We look among 11 films that contain gallium for one with a surface energy of 0.832 J/m², within 0.050 J/m². The surface energy is calculated for one candidate at a time, with r2SCAN in VASP.

Known values of mean nearest-neighbour distance from earlier calculations:

| candidate | crystal structure | film | mean nearest-neighbour distance (Å) |
|---|---|---|---|
| AlGa4As5(010) | Cm | 8.1 Å | 2.4333 |
| ScGaN2(11-20) | P3m1 | 5.0 Å | 1.9348 |
| Al2GaSb3(010) | Imm2 | 6.5 Å | 2.6655 |
| GaAlAs2(010) | Cm | 8.0 Å | 2.4212 |
| AlGa3InP5(11-20) | R3m | 5.9 Å | 2.3542 |
| Al2GaInTe3Se(010) | Immm | 8.8 Å | 2.8411 |
| AlGaInN3(100) | P2_1 | 9.8 Å | 1.9054 |
| GaAu(001) | Pnma | 12.6 Å | 2.6087 |
| GaSb(10-10) | wurtzite | 7.6 Å | 2.6145 |
| AlGaInP3(010) | Cm | 7.9 Å | 2.3665 |
| Ga5As3P2(100) | Imm2 | 3.9 Å | 2.3257 |

For films that contain gallium, mean nearest-neighbour distance and surface energy mostly move in opposite directions in earlier results. A larger mean nearest-neighbour distance therefore suggests a lower surface energy. We start with AlGa4As5(010). It gives 0.738 J/m². Since the value is too low, we try AlGaInP3(010). Its mean nearest-neighbour distance of 2.3665 Å is smaller. The result is 0.856 J/m². This crystal is the one sought, and the search stops.